**Adjusting the pressure to set the volume per atom of LiZnN (half-Heusler)**

For LiZnN (half-Heusler), the question is which pressure brings the volume per atom to 8.87 Å³, within 0.05 Å³. Runs with r2SCAN in VASP settle it. For this question the available settings are 0, 5, 10 and 15 GPa, and the answer must be drawn from among them.

The search starts at 0 GPa, where the calculation gives 9.64 Å³. It helps here to recall that pressure lowers the volume per atom. The value obtained so far is too high, so the next run uses 10 GPa, on the side this indicates, and yields 9.01 Å³. The last step went the right way but not far enough, so the next run is made further on, at 15 GPa. It gives 8.77 Å³. The available settings do not allow the target of 8.87 Å³ to be met within the tolerance. The two neighbouring settings 10 GPa and 15 GPa bracket it, and 15 GPa comes nearer, with 8.77 Å³. A straight line between their results meets the target at about 12.9 GPa.